## Choosing the strain along [100] under uniaxial stress that gives NaBiS2 (I4_1/amd) a target volume per atom

Suppose we need NaBiS2 (I4_1/amd) with a volume per atom of 22.12 Å³, within 0.04 Å³. Which strain along [100] under uniaxial stress achieves this? Calculations with LDA in VASP will tell. Calculations are available only at the following settings: -1.2, 0, +1.2 and +2.4 %.

We begin at 0 % and obtain 22.23 Å³. The value so far is too high. Because stretching a crystal usually gives it more volume, the next setting should lie on the side this indicates, so we try -1.2 %. It gives 22.04 Å³. The settings -1.2 % and 0 % are neighbours, and the target of 22.12 Å³ lies between their results, yet neither result is close enough. The nearer one is -1.2 %, with 22.04 Å³. A straight line between the two results reaches the target at about -0.7 %.